Problem: from 9 crystals of space group P4/mmm, find a crystal with a transverse speed of sound of 2.581 km/s (tolerance 0.050 km/s). The transverse speed of sound is computed with SevenNet-l3i5 in SevenNet 0.13.0 for one candidate at a time. For each candidate, the table lists the mean nearest-neighbour distance obtained in earlier calculations.

```
candidate	mean nearest-neighbour distance (Å)
Co5Pd	2.49
ScHfN2	2.25
Ba2TiNbO6	2.20
Ba2TiTaO6	2.19
CrW3O12	1.91
RbKMg2F6	2.21
Ba2TiVO6	2.17
Fe2Ni5Pt	2.51
NiPt2Sn	2.81
```

For crystals of space group P4/mmm, earlier results suggest that a larger mean nearest-neighbour distance usually comes with a lower transverse speed of sound, so the choice follows that trend.

For Co5Pd, chosen first, the result is 2.683 km/s. Since the value exceeds the target, we turn to a crystal with a larger mean nearest-neighbour distance, Fe2Ni5Pt (2.51 Å). Its result is 2.550 km/s. The search ends here after two runs: this crystal meets the target.